# Searching crystals that contain chlorine for a given refractive index

This section searches 12 crystals that contain chlorine for a refractive index of 2.14, with a tolerance of 0.02. The calculations use PBE in VASP and proceed candidate by candidate. The following table gives the minimum direct gap of the candidates. The values come from earlier calculations.

```json
[
  {"candidate": "La3LuCl4O4", "structure": "I4mm", "minimum direct gap (eV)": 4.2},
  {"candidate": "Cs2AgBiCl6", "structure": "Fm-3m", "minimum direct gap (eV)": 2.8},
  {"candidate": "Ca6BiPCl6", "structure": "P4/mmm", "minimum direct gap (eV)": 1.7},
  {"candidate": "Na4Br3Cl", "structure": "Pm-3m", "minimum direct gap (eV)": 4.3},
  {"candidate": "Ca6SbPCl6", "structure": "P4/mmm", "minimum direct gap (eV)": 1.8},
  {"candidate": "TlCl", "structure": "Cmcm", "minimum direct gap (eV)": 2.6},
  {"candidate": "Cs2AgAsCl6", "structure": "Fm-3m", "minimum direct gap (eV)": 2.3},
  {"candidate": "CsKSnCl6", "structure": "F-43m", "minimum direct gap (eV)": 2.5},
  {"candidate": "LaCl3", "structure": "P6_3/m", "minimum direct gap (eV)": 3.9},
  {"candidate": "Na2SnCl6", "structure": "Fm-3m", "minimum direct gap (eV)": 2.3},
  {"candidate": "Cs2BrCl", "structure": "P4/mmm", "minimum direct gap (eV)": 4.4},
  {"candidate": "Ca6AsPCl6", "structure": "P4/mmm", "minimum direct gap (eV)": 1.8}
]
```

Among crystals that contain chlorine, a larger minimum direct gap has in earlier results mostly gone together with a lower refractive index. The search draws on this tendency.

1. We begin with CsKSnCl6, which gives 1.66.
2. This is too low, so a crystal with a smaller minimum direct gap comes next. It is Ca6BiPCl6, with a minimum direct gap of 1.7 eV, and it gives 2.13.

This value is close enough to the target of 2.14. The search among the crystals ends here.